Target density of CoRuSi4 (R-3m) and the corresponding pressure

The question is at which pressure the density of CoRuSi4 (R-3m) comes to 5.47 g/cm³, within 0.02 g/cm³. It was answered by calculations with PBE using SIESTA. No settings other than 0, 4, 8 and 16 GPa can be used in the calculations.

At 0 GPa, the first calculation yielded 5.33 g/cm³. Because pressure raises the density, a value that is too low indicates on which side the next setting should lie. Accordingly, 8 GPa was tried, with a result of 5.57 g/cm³. A linear estimate from the last two runs places the target near 4.7 GPa. The run was made at 4 GPa, the closest setting available, and gave 5.46 g/cm³. With this, the target was reached to within the tolerance after three runs in total.